**Which of the crystals that contain lithium has the wanted effective electron mass**

The task is to find, among 12 crystals that contain lithium, one with an effective electron mass of 0.95 mₑ within 0.08 mₑ. Each candidate is calculated in turn with mBJ in VASP. The crystal structures were relaxed beforehand with another method, r2SCAN.

The minimum direct gap of each candidate is known from earlier calculations:

| candidate | structure | minimum direct gap (eV) |
|---|---|---|
| LiAl3As2Se2 | P-4m2 | 2.664 |
| Li7SbO6 | R3 | 5.824 |
| LiN3 | R-3m | 5.106 |
| Li2CO3 | P6_3/mmc | 6.658 |
| LiAuTe4 | P2/c | 0.864 |
| LiTaO3 | R-3c | 4.777 |
| LiPbBO4 | I-4 | 3.126 |
| Li8GeSnO8 | Amm2 | 5.190 |
| Li3PO4 | Pnma | 9.001 |
| LiTaN2 | R-3m | 2.815 |
| LiLaTi2O6 | I-42m | 3.017 |
| NaLiY2Te4 | Cm | 1.476 |

Guide for the choice: in earlier results for crystals that contain lithium, the effective electron mass is mostly larger where the minimum direct gap is larger.

First comes LiPbBO4. Its effective electron mass is 0.86 mₑ. To bring the value up, LiTaO3 is taken next, since its minimum direct gap is larger (4.777 eV). The result is 0.79 mₑ. The rule of thumb fails for LiTaO3, whose result moved away from the target. Since minimum direct gap does not settle it alone, the search goes on. To bring the value up, Li8GeSnO8 is taken next, since its minimum direct gap is larger (5.190 eV). The result is 0.78 mₑ. This is a step in the wrong direction: Li8GeSnO8 does not follow the rule of thumb, showing that minimum direct gap is not the only factor. The search continues. Since the value is too low, the search moves to a larger minimum direct gap. The choice is Li7SbO6 (5.824 eV), which gives 0.94 mₑ. Since this result meets the target within the tolerance, this crystal is the answer.